Which of 15 films that contain hafnium has an electron affinity of 4.270 eV, within 0.100 eV? The electron affinity is calculated for one candidate at a time with PBEsol in VASP.

Values of the band gap, known from earlier calculations, are listed for all candidates below.

| candidate | crystal structure | film | band gap (eV) |
|---|---|---|---|
| Hf2AgN3(11-20) | R-3m | 4.9 Å | 0.2 |
| Sr2ZrHfO6(100) | I4/m | 8.6 Å | 3.7 |
| ZrHfSe4(100) | I-4m2 | 7.9 Å | 0.4 |
| SrHfO3(001) | Pnma | 8.6 Å | 3.6 |
| HfVO4(001) | P2_1/c | 5.1 Å | 0.3 |
| BaLaScHfO6(001) | – | 9 Å, Sc at the surface | 3.6 |
| Zr2Hf3O10(100) | – | 9 Å, Zr at the surface | 3.0 |
| HfSiC2(11-20) | – | 10 Å, Hf at the surface | 0.8 |
| Y2HfGeO7(010) | Cm | 4.6 Å | 3.2 |
| HfGeN2O(010) | Cc | 12.3 Å | 1.9 |
| La2MgHfO6(11-20) | – | 11 Å, O at the surface | 3.8 |
| HfZnO3(11-20) | R3c | 5.3 Å | 2.7 |
| Zr3Hf3Se4O8(001) | – | 8 Å, Se at the surface | 1.5 |
| HfWO4(100) | P4/nmm | 3.5 Å | 0.2 |
| HfCdAs2O8(100) | I-4m2 | 6.9 Å | 2.7 |

For films that contain hafnium, previous results indicate that the electron affinity is mostly smaller where the band gap is larger. The choice of candidates is guided accordingly.

For the first candidate, Zr2Hf3O10(100), the electron affinity comes out as 2.057 eV.

The last value being too low, HfVO4(001) follows, with a smaller band gap of 0.3 eV. It returns 4.222 eV.

This crystal therefore meets the requirement, and the search concludes after two runs.